**Screening crystals that contain rubidium by density of states near the Fermi level**

The task is to find, among 8 crystals that contain rubidium, a crystal with a density of states near the Fermi level of 0.166 states/eV per atom, to within 0.030 states/eV per atom. Each candidate is calculated separately with PBE in GPAW. The atomic positions and cell shapes had already been relaxed with PBEsol. The present calculations start from those structures. We start from what is known. The following table lists the mean atomic mass of each candidate.

| candidate | mean atomic mass (u) |
|---|---|
| RbMnTe2 (I-4m2) | 98.9 |
| RbAuTe2 (P6_3/mmc) | 134.4 |
| RbTiPBr2 (P-6m2) | 64.8 |
| RbHg2 (Imma) | 162.2 |
| RbSn2PCl6 (P4/mmm) | 56.7 |
| Rb2Sn2O5 (P4/mmm) | 54.3 |
| RbLaSn2S6 (P4/mmm) | 65.4 |
| RbLaCuO3 (Imm2) | 56.0 |

A trend from earlier results guides the choice. Among crystals that contain rubidium, those whose mean atomic mass is higher mostly have a density of states near the Fermi level that is higher. The search opens with RbAuTe2, whose density of states near the Fermi level turns out to be 1.015 states/eV per atom. Too high. To bring the value down, we move to a lower mean atomic mass. The next candidate is RbSn2PCl6 with 56.7 u, and it gives 1.414 states/eV per atom. The rule of thumb fails for RbSn2PCl6. Its result lies further from the target, so the mean atomic mass does not tell the whole story. We go on. We are above the target, so the next crystal should have a lower mean atomic mass. Rb2Sn2O5 fits, with 54.3 u, and gives 0.083 states/eV per atom. Too low. To bring the value up, we move to a higher mean atomic mass. The next candidate is RbLaCuO3 with 56.0 u, and it gives 0.154 states/eV per atom. The calculation for RbLaCuO3 gives 0.154 states/eV per atom, which is close enough. This is the answer.